# The share of Zn replaced by Mg that brings ZnTe (zinc blende) to a chosen transverse speed of sound

This search looks for the share of Zn replaced by Mg that gives ZnTe (zinc blende) a transverse speed of sound of 1.94 km/s, within 0.02 km/s. Each run is a calculation with PET-OMAD-S in UPET. Runs were possible at a fixed set of values, namely 0, 25, 50, 75 and 100 %.

We start at 100 %. The result is 1.54 km/s. The first result, from an end of the range, was too low. All remaining settings lie on one side of it. The next choice is 75 %. That run returns 1.76 km/s. A straight line through the last two runs reaches the target at about 55 %. The nearest available setting is 50 %, which gives 1.85 km/s. A linear estimate from the last two runs puts the target near 25 %. We run at 25 %, the nearest setting. The result is 1.95 km/s. The value falls within the tolerance. With four runs, the search is complete.